Which of 11 crystals of space group C2/c has a mean nearest-neighbour distance of 2.5623 Å, within 0.0400 Å? The mean nearest-neighbour distance is calculated with PBE in GPAW, one candidate at a time.

The mean atomic mass of each candidate is already known. The table lists it.

```
candidate,mean atomic mass (u)
BaC2,53.78
AlTlH4,39.23
YTaS4,66.35
ZrTaAlC3,55.86
NiH2SeO5,24.41
YTaSe4,97.62
HfTaMoC3,81.90
BiSbO4,65.79
BaS2,67.15
Cu2Te,84.90
FeH2SeO5,24.09
```

Earlier work on crystals of space group C2/c shows a trend. A higher mean atomic mass mostly comes with a larger mean nearest-neighbour distance. The next candidate is chosen with this in mind.

First comes BaC2. Its result is 1.8326 Å. Since the result is too low, YTaSe4 comes next. Its mean atomic mass of 97.62 u is higher. The calculation gives 2.5848 Å. This is the crystal that was looked for. The search took two runs.